**Which value of the biaxial strain in the (0001) plane gives CaCuP (P6_3/mmc) the wanted volume per atom**

At which biaxial strain in the (0001) plane does the volume per atom of CaCuP (P6_3/mmc) come to 18.382 Å³, within 0.020 Å³? We answered this with r2SCAN calculations in VASP. Only -1, -0.5, 0, +0.5 and +1 % are available as settings for the runs.

We started at +0.5 %. This gives 18.493 Å³. It is known that stretching a crystal usually gives it more volume. The result so far was too high, so the next setting was -0.5 %. This gave 18.259 Å³. From a straight line through the last two results, the target lies at about +0.03 %. At 0 %, the closest setting, the value is 18.375 Å³. The result is close enough to 18.382 Å³, so no further runs were needed.